## The density of PtReS4 (P2/m) as a function of pressure

Our task is to find the pressure that brings the density of PtReS4 (P2/m) to 8.32 g/cm³, within 0.03 g/cm³. Each trial is a calculation with rev-vdW-DF2, run in CP2K 2026.2. Not every setting can be computed. The runs are limited to 0, 1, 2 and 4 GPa.

The search begins at 0 GPa, and this run gives 7.78 g/cm³. Here the result is too low. Since pressure raises the density, we can tell where to look rather than guess. The next run uses 2 GPa, and it yields 8.07 g/cm³. The last two runs define a straight line. It meets the target at about 3.7 GPa, so we take the nearest setting, 4 GPa. The result is 8.30 g/cm³. This meets the target of 8.32 g/cm³ within the tolerance. The search took three runs.

The runs described so far are gathered below. Each row is one run, listed in the order in which it was made.

```
pressure (GPa)  density (g/cm³)
0                          7.78
2                          8.07
4                          8.30
```